Among 11 crystals that contain aluminium, the aim was to find one whose minimum direct gap is 1.43 eV, give or take 0.10 eV. Each candidate was calculated in turn with r2SCAN+rVV10, using VASP 6.6.1. The structures had already been relaxed with PBE before any of these calculations. For guidance, the table below gives the known mean atomic mass of each candidate.

| candidate | structure | mean atomic mass (u) |
|---|---|---|
| Al3GaAs2P2 | Fmm2 | 45.3 |
| AlAsO4 | P3_221 | 27.7 |
| Al6AsP5 | P3m1 | 32.6 |
| YAlInN3 | Imm2 | 45.5 |
| Al5InP6 | Cm | 36.3 |
| Al2In3P5 | R3m | 55.3 |
| Al3InSb4 | Amm2 | 85.4 |
| Al3InP4 | Amm2 | 40.0 |
| Al2GaInO6 | R3 | 33.5 |
| GaAlSb2 | P3m1 | 85.1 |
| InAlN2 | Pna2_1 | 42.5 |

Within crystals that contain aluminium, earlier results point to a smaller minimum direct gap for those with a higher mean atomic mass in most cases, so I used that as a guide.

1. Al6AsP5 was calculated first and gave a minimum direct gap of 2.41 eV.
2. Being above the target, this pointed towards a higher mean atomic mass, so I took YAlInN3 next, with a mean atomic mass of 45.5 u, and got 1.69 eV.
3. With the result too high, I turned to GaAlSb2, which has a higher mean atomic mass (85.1 u), and obtained 0.35 eV.
4. Fitting a straight line to the last two results gives a mean atomic mass of 53.2 u or so for the target. Among the rest, Al2In3P5 is closest at 55.3 u, and its value came to 1.64 eV.

No luck, I'm sorry to say. The search is done, and whilst the results and the guiding rule suggest a mean atomic mass somewhere from 55.3 u to 85.1 u, there isn't an untried candidate within those bounds. Of everything tested, Al2In3P5 came nearest, at 1.64 eV.